**Picking out one of the crystals that contain lanthanum by its effective hole mass**

So here's the problem: of 10 crystals that contain lanthanum, which one has an effective hole mass of 0.881 mₑ, to within 0.030 mₑ? We'll compute the effective hole mass one candidate at a time, with LDA in FLEUR. Just so it's clear, the relaxation of the structures was done earlier, with PBEsol.

Earlier calculations give us the band gap for each candidate. They are collected here:

\begin{tabular}{lrr}
\hline
candidate & structure & band gap (eV) \\
\hline
KLaTe2 & R-3m & 1.5 \\
LaYS3 & P3m1 & 2.0 \\
SrLaInO4 & I4mm & 2.8 \\
NaLaSO & P4/nmm & 3.1 \\
La2SeO2 & P-3m1 & 2.3 \\
NaLaMg4Bi4 & P2/m & 0.5 \\
LaYBr3Cl3 & P-6 & 3.3 \\
NaLaMg4As4 & P2/m & 0.9 \\
La2ScInO6 & P2\_1/c & 4.1 \\
LaNbPb2O6 & Fm-3m & 1.5 \\
\hline
\end{tabular}

Among crystals that contain lanthanum, a larger band gap has mostly gone with a larger effective hole mass in earlier results, so we can use the band gap as a guide.

So we try LaNbPb2O6 first, and the effective hole mass is 0.545 mₑ. Too low. We go to a larger band gap and take SrLaInO4, whose band gap is 2.8 eV. That gives 0.710 mₑ. Fitting a straight line through the last two results gives a band gap near 4.1 eV. We pick La2ScInO6, at 4.1 eV, the nearest one left, and get 1.145 mₑ. A straight line through the last two results puts the target at a band gap of about 3.3 eV. Of the crystals left, LaYBr3Cl3 comes nearest with 3.3 eV, and it gives 0.881 mₑ. That is within the tolerance, so this crystal is the one we were looking for, found after four runs.